There are 13 crystals of space group Fm-3m to choose from. We want one whose density is 7.1 g/cm³, within 0.3 g/cm³, and we calculate one candidate at a time with PBE in the unnamed plane-wave code.

We start from what is known. The following table lists the mean atomic mass of each candidate.

\begin{tabular}{lr}
\hline
candidate & mean atomic mass (u) \\
\hline
Mg2OsH6 & 27 \\
WGe2 & 110 \\
SnTe3 & 125 \\
Na2GaOsC6N6 & 29 \\
MgRe3 & 146 \\
AgSiBr6 & 77 \\
Ba7O & 122 \\
Ti2H7 & 11 \\
WTe3 & 142 \\
NaSc7 & 42 \\
BaZn2H6 & 30 \\
Y3Ge6S & 73 \\
GaSb3 & 109 \\
\hline
\end{tabular}

A trend from earlier results guides the choice. Among crystals of space group Fm-3m, those whose mean atomic mass is higher mostly have a density that is higher.

The search opens with BaZn2H6, whose density turns out to be 4.0 g/cm³.

We are below the target, so the next crystal should have a higher mean atomic mass. AgSiBr6 fits, with 77 u, and gives 3.5 g/cm³.

This is a setback. AgSiBr6 lands further from the target, contrary to the rule of thumb, which shows that the mean atomic mass is not the only factor. We keep searching. We are below the target, so the next crystal should have a higher mean atomic mass. Ba7O fits, with 122 u, and gives 3.9 g/cm³.

The result falls short of the target. So we look for a higher mean atomic mass and take MgRe3, with 146 u. Its result is 16.1 g/cm³.

The last two results define a straight line. It reaches the target at a mean atomic mass of roughly 128 u, so we take SnTe3, with 125 u. The result is 7.2 g/cm³.

This is within the tolerance of the target, so this crystal is the one we were looking for.